Which of the crystals that contain manganese has the formation energy I am after

I want to find which of 11 crystals that contain manganese has a formation energy of -2.06 eV/atom, within 0.09 eV/atom. I calculate the formation energy for one candidate at a time with PBEsol in VASP.

The mean nearest-neighbour distance for every candidate is known from previous runs. Here they are:

```
candidate    structure  mean nearest-neighbour distance (Å)
MnHg            P4/mmm                               2.8168
LaMg2Mn         P4/mmm                               2.9439
MnAl2W          P4/mmm                               2.7054
MnFe2Ni9        P4/mmm                               2.4571
MnInBr3            R3m                               2.7098
TiMnO3             R3c                               1.9133
MnFe3B2           Fmm2                               2.1103
MnFe2Co3Ni6       Pmm2                               2.4454
Mn2C            I4/mcm                               2.0683
MnCoPt2           P3m1                               2.5355
Ca2MnPbO6         I4/m                               2.0212
```

From what I have seen before for crystals that contain manganese, the mean nearest-neighbour distance and the formation energy tend to rise together. I pick candidates on that basis.

Candidate 1 is MnCoPt2. Result: 0.05 eV/atom.

That is too high, so next is a crystal with a smaller mean nearest-neighbour distance: TiMnO3, at 1.9133 Å. It gives -2.46 eV/atom.

By a straight line through the last two points, the target lies at a mean nearest-neighbour distance of about 2.0125 Å. Of the candidates left, Ca2MnPbO6 is closest with 2.0212 Å. It gives -2.04 eV/atom.

This is within tolerance, so the search ends here after three runs.